Which of 11 crystals of space group R3m has an effective hole mass of 0.8 mₑ, within 0.1 mₑ? We answer this by calculating the effective hole mass of one candidate after another with LDA in CP2K. All structures used here were relaxed beforehand with PBEsol. Values of band gap for all candidates, known from earlier calculations, are collected in the table below.

```
candidate    band gap (eV)
Al3GaAsP3              1.4
Al3In2P5               1.0
Zn3Cd2SeS4             1.0
Al3In2N5               1.1
Al3In2As5              0.6
Al6GaN7                2.8
Si4Ge                  0.5
Al2GaB2P5              0.6
Si3SnO8                3.0
Si3CO8                 5.2
Al2B2Sb2AsP            0.7
```

Earlier results for crystals of space group R3m link a larger band gap to a larger effective hole mass in most cases, and the candidates are chosen accordingly.

We start with Al3In2N5, which gives 0.6 mₑ. This is below the target, so a crystal with a larger band gap is next: Al3GaAsP3, with 1.4 eV. It gives 0.3 mₑ. Against the rule of thumb, Al3GaAsP3 leads away from the target, indicating that the band gap alone does not decide the result. We continue the search. Being below the target, the result calls for a larger band gap. The next candidate, Al6GaN7 at 2.8 eV, gives 0.8 mₑ. It is the crystal that was looked for, and the search ends here.